To find the biaxial strain in the (001) plane at which CrMoGe2S2 (P2/m) has a volume per atom of 16.857 Å³ (within 0.050 Å³), I ran a series of PBEsol calculations with the unnamed code. We can run the calculation at -3, -1.5, 0, +1.5 and +3 % and at no other setting.

Starting at 0 %, the calculation yields 17.127 Å³.
Because stretching a crystal usually gives it more volume, a result that is too high points toward -1.5 %. Running that setting gives 16.870 Å³.
That meets the target within the tolerance, so we can stop here.